Crystals that contain magnesium: locating a crystal with a chosen effective electron mass

The goal is an effective electron mass of 0.501 mₑ, within 0.010 mₑ. We test 10 crystals that contain magnesium one by one, using PBEsol+D3(BJ) in SIESTA. The structures come from an earlier relaxation with PBEsol. Earlier calculations provide the following values of band gap.

```
candidate   structure  band gap (eV)
Mg2Zn3O5           Cm           1.63
MgZn6O7           R3m           0.99
MgAl2C2         P-3m1           1.63
Mg4ZnSnO6        P2/m           1.00
MgZn5O6            R3           1.23
SrMgF4         P4/mmm           5.67
MgGeO3           Pnma           2.89
MgZnCd3Te5        R3m           0.99
Mg2SiSnN4         I-4           2.24
Mg2Al3InO8         Cm           2.95
```

In earlier results for crystals that contain magnesium, a larger effective electron mass mostly comes with a larger band gap. Candidates are chosen with this in mind.

The search begins with Mg2Zn3O5, which gives 0.238 mₑ.

Since the value is too low, we try Mg2Al3InO8. Its band gap of 2.95 eV is larger. The result is 0.338 mₑ.

Below the target, the search moves to a larger band gap and takes SrMgF4 (5.67 eV). This gives 0.508 mₑ.

It meets the target within the tolerance. The search ends after three runs.